The task is to find the strain along [1-100] under uniaxial stress at which AlBP2 (P3m1) has a density of 2.682 g/cm³, give or take 0.005 g/cm³. We use LDA in CP2K and try one setting after another. Only -3, -1.5, 0, +1.5 and +3 % are available as settings for the runs, and any answer must be chosen from among them.

At +1.5 %, the starting point of the search, the result is 2.655 g/cm³.

Since the result so far is too low and since stretching a crystal usually lowers its density, the sensible next step is -1.5 %. Running it gives 2.709 g/cm³.

A straight line through the last two runs reaches the target at about 0.0 %. The nearest setting available is 0 %, and it gives 2.682 g/cm³.

That result is close enough to the target, 2.682 g/cm³, and the search ends after three runs.